To find the share of Ga replaced by Al that gives Ga2O3 (C2/m) a lattice parameter b of 3.0706 Å within 0.0070 Å, I ran MACE-MPA-0+D3(BJ) calculations in MACE. Settings other than 0, 25, 50, 75 and 100 % cannot be run.

Run one, at 100 %: 2.9204 Å.

With the first run at the limit of the range giving a value that was too low, every remaining setting lies on one side of it. Next in line was 50 %, which gave 3.0058 Å.

Since the last step helped but not enough, the next setting is 25 %, which gives 3.0166 Å.

Still short of the target in the right direction. A run at 0 %, further on, gives 3.0659 Å.

This lies within the tolerance of the target, which ends the search.